Finding a crystal with a set band gap among crystals that contain gallium

Target: a band gap of 0.67 eV, within 0.03 eV. Candidates: 11 crystals that contain gallium. Each is calculated in turn with optB86b-vdW in VASP 6.6.1. Before these calculations, all structures were relaxed with PBE+D3(BJ). For each candidate, the mean atomic mass is already known. It is given below.

<table>
<tr><th>candidate</th><th>mean atomic mass (u)</th></tr>
<tr><td>Ga3InSe3S (P3m1)</td><td>74.1</td></tr>
<tr><td>GaInSe2 (Cm)</td><td>85.6</td></tr>
<tr><td>Ga3InSe4 (P3m1)</td><td>80.0</td></tr>
<tr><td>GaInSeS (P3m1)</td><td>73.9</td></tr>
<tr><td>Ga3InSe2S2 (P3m1)</td><td>68.3</td></tr>
<tr><td>GaAuTeS (R3m)</td><td>106.6</td></tr>
<tr><td>GaInTeSe (Cm)</td><td>97.8</td></tr>
<tr><td>GaTe (P6_3/mmc)</td><td>98.7</td></tr>
<tr><td>Ga8Te3Se3S2 (Cm)</td><td>77.6</td></tr>
<tr><td>GaInSe2 (P3m1)</td><td>85.6</td></tr>
<tr><td>Ga4Au4Se5S3 (P3m1)</td><td>97.4</td></tr>
</table>

For crystals that contain gallium, earlier results link the mean atomic mass to the band gap. A higher mean atomic mass mostly means a smaller band gap. Candidates are chosen accordingly.

The first calculation is for Ga4Au4Se5S3. The result is 0.00 eV. Too low. The next pick is Ga3InSe2S2, whose mean atomic mass is lower, at 68.3 u. It gives 0.91 eV. The last two results define a straight line. It reaches the target near a mean atomic mass of 76.0 u. Ga8Te3Se3S2 is the nearest candidate left, at 77.6 u. It gives 0.59 eV. Linear estimate: mean atomic mass of about 75.3 u. Nearest remaining candidate: Ga3InSe3S, at 74.1 u. Result: 0.68 eV. This crystal is the one sought. The search ends after four runs.